Question: which of 11 crystals of three elements has a formation energy of -1.7611 eV/atom, within 0.0700 eV/atom? The formation energy is calculated for one candidate at a time with r2SCAN in GPAW.

For guidance, the table gives the already known mean atomic mass of every candidate.

```
candidate   structure  mean atomic mass (u)
Tl2HgTe4          I-4                   160
Ti7NbS8         P-6m2                    43
Ge2Se3S            C2                    69
FePdTe2         P-3m1                   104
V3BiSb           R-3m                    97
ZrHfN2           P3m1                    74
GeSnO4          I-4m2                    43
AlGaO3            R32                    29
PdTeSe          P2_13                   104
Al3SbAs2         P2/m                    59
GeSeS      I2_12_12_1                    61
```

Within crystals of three elements, the mean atomic mass and the formation energy have tended to rise together: those with a higher mean atomic mass mostly have a higher formation energy. This informs the choice. A first calculation for PdTeSe returns -0.3004 eV/atom. Too high. Moving to a lower mean atomic mass, the next candidate is GeSnO4 (43 u), which gives -1.7168 eV/atom. This is the crystal the search was looking for, so it ends here.